## The band gap of crystals that contain bromine: a search for a target value

Our goal is a band gap of 2.3 eV, within 0.1 eV, and the candidates are 9 crystals that contain bromine. Each is calculated separately with PBE+D3(BJ) using GPAW. Before these calculations, the crystal structures had been relaxed with a different method, namely PBE. Each candidate's mean atomic mass, known beforehand, appears in the table that follows.

```
candidate    structure  mean atomic mass (u)
Cs2SnI3Br3        Fmm2                   112
Li6Br3N          Fm-3m                    30
Au4Br2N3Cl          C2                   103
CuAgBr2            R3m                    83
AlCuAsBr    I2_12_12_1                    61
Li6BrClO2       P4/mmm                    19
Na6BrClO2       P4/mmm                    29
GaBi3Br3         Pm-3m                   134
Cs2InBiBr6       Fm-3m                   107
```

For crystals that contain bromine, earlier results suggest that the mean atomic mass and the band gap tend to move in opposite directions: a higher mean atomic mass mostly comes with a smaller band gap. This guides the choice of candidates.

1. For the first candidate, Au4Br2N3Cl, the band gap is found to be 0.0 eV.
2. Because the last value is too low, the next candidate should have a lower mean atomic mass. Li6Br3N, at 30 u, is chosen and yields 2.2 eV.

This is within the tolerance around the target of 2.3 eV, so the crystal sought has been found.